For WMoSe4 (single layer), the share of Se replaced by S is changed until the lattice parameter b is 5.5697 Å, within 0.0200 Å. All runs are done with Stillinger-Weber in LAMMPS 22 Jul 2025. Only the values 0, 25, 50, 75 and 100 % can be sampled in the calculations.

At 0 %, the first run gives 5.7182 Å. Run one used the outermost setting, and the value came out too high. The remaining settings are all on one side. The search moved to 25 %. This run gave 5.6404 Å.

A straight line through the last two runs reaches the target at about 48 %. The nearest available setting is 50 %, which gives 5.5625 Å. The result is within the tolerance, so the search stops. In total we made three runs.